Selection of a crystal from crystals that contain germanium by its density

Which of 14 crystals that contain germanium reaches a density of 4.67 g/cm³? A deviation of up to 0.09 g/cm³ is accepted. The candidates are calculated one after the other, using PET-OMAD-S in UPET.

The following table gives each candidate with its mean atomic mass, known beforehand.

```
candidate,structure,mean atomic mass (u)
SiGeSnN4,Cm,39
Ge4Sn5PbC2,C2,93
GeSn2Te2Se2,C2/m,103
GeSe2,rutile,77
Mg4Si2GeSnN8,P1,29
CdGeP2,I-42d,62
TiSi2GeO8,P3,25
SrLaGe4,P6/mmm,86
Si3Ge2SnC2,P3m1,47
SiGe5N8,R-3m,36
SiGe2,Imm2,58
SiGe9,Cm,68
GeSb,rock salt,97
ZnCu2GeTe4,I-42m,97
```

Earlier results for crystals that contain germanium show a trend. Those with a higher mean atomic mass mostly have a higher density. This guides the choice of candidates.

The first calculation is for GeSn2Te2Se2. The result is 6.26 g/cm³. The value lies above the target. So the next candidate should have a lower mean atomic mass. CdGeP2 is chosen, at 62 u. Its result is 4.63 g/cm³. Its value meets the target of 4.67 g/cm³ within the tolerance. The search stops with this crystal.